# Finding the right share of Cd replaced by Mg for a chosen mean nearest-neighbour distance in CdO (rock salt)

At which share of Cd replaced by Mg does the mean nearest-neighbour distance of CdO (rock salt) reach 2.22 Å, within 0.01 Å? Calculations with PBE in VASP 6.6.1 can answer this. Runs were possible at a fixed set of settings only. These were 0, 25, 50, 75 and 100 %.

We start at 0 %. The result is 2.39 Å. With 25 %, the value is 2.35 Å. This setting comes next because the first run, at one end of the range, gave a value that was too high. Only one side was left to try. The value moved toward the target but stopped short. The next run, at 50 %, gives 2.29 Å. A straight line through the last two runs hits the target at about 79 %. The nearest available setting is 75 %. It gives 2.22 Å. That meets the target of 2.22 Å, so the search is over.

All of these runs are collected in the table below. They appear in the order they were made.

| share replaced (%) | mean nearest-neighbour distance (Å) |
|---|---|
| 0 | 2.39 |
| 25 | 2.35 |
| 50 | 2.29 |
| 75 | 2.22 |